**Which strain along [100] under uniaxial stress gives AgAu (P4/mmm) the wanted minimum optical phonon frequency**

I looked for the strain along [100] under uniaxial stress that brings the minimum optical phonon frequency of AgAu (P4/mmm) to 98.0 cm⁻¹, within 0.5 cm⁻¹, using PBE+D3(BJ) in CP2K and trying one setting after another. The settings open to us are -3, -1.5, 0, +1.5 and +3 %, and no other values can be run.

At 0 %, the first calculation came out at 101.9 cm⁻¹. This was above the target, but with only one run I could not tell which direction to take, so I tried +3 % next and got 105.0 cm⁻¹.

On a straight line through the previous two points the target falls at about −3.8 %. Taking the nearest setting, −3 %, gave 94.5 cm⁻¹. The last two runs, joined by a straight line, point to about −1.0 %. I ran the nearest setting available, −1.5 %, which came out at 98.1 cm⁻¹. Since this lies within the tolerance, the search was complete after four runs.